Target: a mean nearest-neighbour distance of 2.0645 Å, within 0.0090 Å. Candidates: 9 crystals of space group P2/c. Each is calculated with PBE in Quantum ESPRESSO 7.5, one at a time.

The candidates and their known mean atomic mass are listed here.

| candidate | mean atomic mass (u) |
|---|---|
| Zn2SO4 | 32.4 |
| ScNbO4 | 33.6 |
| Hf4CN | 123.3 |
| VInO4 | 38.3 |
| NiWO4 | 51.1 |
| YTaO4 | 55.6 |
| Ti4CN | 36.2 |
| ScTaO4 | 48.3 |
| HfSnO4 | 60.2 |

The choice is guided by earlier results for crystals of space group P2/c. In these, the mean nearest-neighbour distance is mostly larger where the mean atomic mass is higher.

NiWO4 is calculated first. The mean nearest-neighbour distance is 1.8966 Å. The value is below the target, so we pick a higher mean atomic mass. HfSnO4 has 60.2 u and gives 2.0704 Å. This crystal is the one that was looked for.